**How the pressure is chosen to give SrO (rock salt) a wanted minimum direct gap**

The task is to find the pressure at which SrO (rock salt) has a minimum direct gap of 3.258 eV, within 0.006 eV. For this, calculations are made with PBEsol in GPAW. Calculations can be run only at the following settings: 0, 2, 4, 6 and 8 GPa.

First, the calculation is run at 0 GPa, giving 3.319 eV.

The search was started at an extreme setting, and the result came out too high. Only one direction is left open. With 2 GPa, the next run yields 3.290 eV.

From the last two runs, a straight line gives about 4.2 GPa for the target. The closest available setting, 4 GPa, is chosen, and 3.261 eV is found.

This is within the tolerance, so the search is complete.